Target: a volume per atom of 12.267 Å³ for Ti2Mo2CN (I-4m2), within 0.040 Å³. Calculations with r2SCAN in VASP search over pressure. Runs can be made at 0, 3, 6 and 12 GPa and at no other settings.

The first run, at 0 GPa, gives 12.682 Å³. The current value is too high. As pressure lowers the volume per atom, the search steps to 3 GPa and obtains 12.479 Å³. A linear estimate from the last two runs puts the target near 6.1 GPa. The closest setting, 6 GPa, yields 12.284 Å³. That is close enough to 12.267 Å³, within tolerance, so no further run is made.